At which share of O replaced by N does the lattice parameter c of Cs2BiSbO4 (C2) reach 6.030 Å, within 0.007 Å? We answered this with calculations using PBE in Quantum ESPRESSO. Calculations are available only at 0, 6.25, 12.5 and 25 %, so the answer is limited to these settings.

Starting at 6.25 %, we obtain 5.918 Å. That falls short of the target. To learn which way to move, we ran a second calculation at 25 %, with a result of 6.031 Å.

With 6.031 Å at 25 %, the target of 6.030 Å is met, and the search ends after two runs. Interpolated between the calculated points, the value would be exactly 6.030 Å at around 24.83 %.